The question is which of the 11 crystals that contain lanthanum reaches a formation energy of -1.83 eV/atom within 0.10 eV/atom. Each candidate gets its own calculation with r2SCAN in the unnamed plane-wave code.

For each candidate, the volume per atom is already known from earlier calculations. The values follow.

```json
[
  {"candidate": "Cs3La2LuS6 (C2/m)", "volume per atom (Å³)": 31.2},
  {"candidate": "LaNbSiGeO8 (I-4m2)", "volume per atom (Å³)": 12.2},
  {"candidate": "LaLuY2O6 (I-42m)", "volume per atom (Å³)": 14.7},
  {"candidate": "NaLaZr2O6 (Amm2)", "volume per atom (Å³)": 14.1},
  {"candidate": "La2BiClF2 (P4mm)", "volume per atom (Å³)": 22.8},
  {"candidate": "LaH2F (P6/mmm)", "volume per atom (Å³)": 17.6},
  {"candidate": "LaO2 (I4/mmm)", "volume per atom (Å³)": 13.6},
  {"candidate": "LaInO (P4/nmm)", "volume per atom (Å³)": 23.9},
  {"candidate": "KLaHf2S6 (P4/mmm)", "volume per atom (Å³)": 24.2},
  {"candidate": "LaAl3 (P6_3/mmc)", "volume per atom (Å³)": 24.8},
  {"candidate": "La7Pd3 (P6_3mc)", "volume per atom (Å³)": 30.8}
]
```

Earlier results for crystals that contain lanthanum show that a larger volume per atom mostly goes with a higher formation energy. This guides the choice among the candidates. The search starts with La2BiClF2, whose formation energy is -2.92 eV/atom. The value is too low. So the next pick is La7Pd3, whose volume per atom is larger, at 30.8 Å³. It gives -0.54 eV/atom. A straight line through the last two results puts the target at a volume per atom of about 26.5 Å³. Of the candidates left, LaAl3 is closest, at 24.8 Å³. It gives 0.23 eV/atom. The result for LaAl3 moved away from the target, against the rule of thumb. So the volume per atom is not all that counts. The search goes on. To bring the result down, the next candidate is LaInO, whose volume per atom of 23.9 Å³ is smaller. It gives -2.28 eV/atom. The result is below the target, so a crystal with a larger volume per atom comes next. This is KLaHf2S6, with 24.2 Å³. Its result is -1.88 eV/atom. This is the crystal that was sought. The search ends.